**Tuning the band gap of KInP2S7 (C2) through the pressure**

The aim of this part of the work was to locate the pressure for which the band gap of KInP2S7 (C2) equals 4.109 eV within a tolerance of 0.009 eV. The calculations were carried out with evGW@r2SCAN in VASP. Prior to these calculations, the crystal structures were relaxed with r2SCAN. Since runs are possible only at 0, 0.5, 1 and 2 GPa, the answer is restricted to these values.

At 0 GPa, the initial run gives 4.130 eV.

With the first run at the edge of the range giving too high a value, the search could continue in one direction only, and the run at 0.5 GPa then gave 4.106 eV.

This value lies within the tolerance, so the search was complete after two runs.

If one interpolates between the runs, the target of exactly 4.109 eV is reached near 0.437 GPa.